## Search over pressure for a set static permittivity in NaTaO3 (Pnma)

The target is a static permittivity of 90.07 for NaTaO3 (Pnma), with a tolerance of 3.00. The setting varied is pressure. Each run is a PBEsol calculation in VASP 6.6.1. Runs are available only at 0, 2, 4, 6 and 8 GPa.

Starting at 0 GPa gives a value of 145.35. The first run sat at the edge of the available settings. It came out too high. Settings on only one side are left to try. The run with 2 GPa gives 115.83. The last two points, joined by a straight line, meet the target at about 3.7 GPa. The closest setting on offer is 4 GPa. There the value is 96.85. The direction was right, the distance too short. A run at 6 GPa gives 82.99. 4 GPa and 6 GPa are neighbouring settings. The target of 90.07 lies between their results. Neither result is within the tolerance. The closer one is 4 GPa, with 96.85. A straight line between the two results reaches 90.07 at about 5.0 GPa.

Runs, in the order performed:

<table>
<tr><th>pressure (GPa)</th><th>static relative permittivity</th></tr>
<tr><td>0</td><td>145.35</td></tr>
<tr><td>2</td><td>115.83</td></tr>
<tr><td>4</td><td>96.85</td></tr>
<tr><td>6</td><td>82.99</td></tr>
</table>